Matching a wanted Debye temperature within crystals of space group Imm2

Question: which of 11 crystals of space group Imm2 has a Debye temperature of 213.6 K, within 20.0 K? The Debye temperature is calculated one candidate at a time with SevenNet-l3i5 in SevenNet. Known mean atomic mass of each candidate:

```
candidate   mean atomic mass (u)
AlB2P3                     23.59
Al5Sb2As2P                 55.92
Ge9Pb                      86.09
TiTaNbC3                   59.63
AlB2Sb3                    68.98
TaNb5As2P4                 76.60
AlIn2SbAs2                 88.04
MoSnTe2S2                  89.00
AlB2N3                     15.10
AlB2As3                    45.56
Zn3Sn2O5                   51.36
```

Earlier results for crystals of space group Imm2 show that those with a higher mean atomic mass mostly have a lower Debye temperature. This guides the choice of the next candidate.

First candidate: TaNb5As2P4, Debye temperature 451.0 K. Too high, so a crystal with a higher mean atomic mass is next: MoSnTe2S2 (mean atomic mass 89.00 u). It gives 121.8 K. Drawing a straight line through the last two results gives about 85.54 u for the mean atomic mass. Of those left, Ge9Pb (86.09 u) is nearest: 219.9 K. This crystal is the one that was looked for, and the search ends.